For AlCu (P-1), the aim is to locate the share of Cu replaced by Ag at which the lattice parameter c equals 6.3928 Å within 0.0060 Å. The runs below were done with PBEsol in VASP. For this question the available runs cover 0, 6.67, 10 and 20 % only.

Starting at 20 %, the calculation gives 6.4549 Å. Too high at the extreme setting, so the next run moves inward. At 10 % the result is 6.3958 Å. The value is close enough to the target of 6.3928 Å, which ends the search after two runs.